For W3MoTeS7 (single layer), we search for the biaxial strain in its plane that gives an effective electron mass of 0.365 mₑ within 0.007 mₑ. The calculations use PBE in GPAW. Before these calculations, the crystal structures are relaxed with r2SCAN. The available settings are -1.2, 0, +1.2 and +2.4 %, and no others.

The search begins at 0 %, where the result is 0.394 mₑ.

To find the direction from a value that is too high, we add a run at +1.2 %, which yields 0.362 mₑ.

The value falls within the tolerance, and the search concludes here.

Between the runs, the value of exactly 0.365 mₑ corresponds to about +1.09 %.